# Which of the crystals that contain aluminium has the wanted formation energy

I am looking for a crystal among 9 crystals that contain aluminium whose formation energy is -0.922 eV/atom, within 0.030 eV/atom. Each candidate is calculated in turn with PBE+D3(BJ) in VASP 6.6.1.

For each candidate, the table below lists the volume per atom from earlier calculations.

| candidate | volume per atom (Å³) |
|---|---|
| Al2PCl (Pmn2_1) | 24.3 |
| Al2AsPSe4S4 (P2) | 25.4 |
| AlGaIn2Te4 (P3m1) | 32.4 |
| AlAuSeO (Pmm2) | 17.2 |
| Al3BN4 (Cmc2_1) | 9.2 |
| AlGaIn2Se6 (Cm) | 26.7 |
| Al2Ga3B3N8 (Pmm2) | 12.3 |
| Al2SbAs (R3m) | 25.9 |
| AlB3N4 (C2/m) | 9.7 |

The choice is guided by earlier results for crystals that contain aluminium. In these, crystals with a larger volume per atom mostly also have a higher formation energy.

AlAuSeO is calculated first and gives -0.838 eV/atom.

Above target. The next choice is AlB3N4, with a smaller volume per atom of 9.7 Å³, giving -0.927 eV/atom.

With this, the crystal that meets the target of -0.922 eV/atom is found, and the search ends.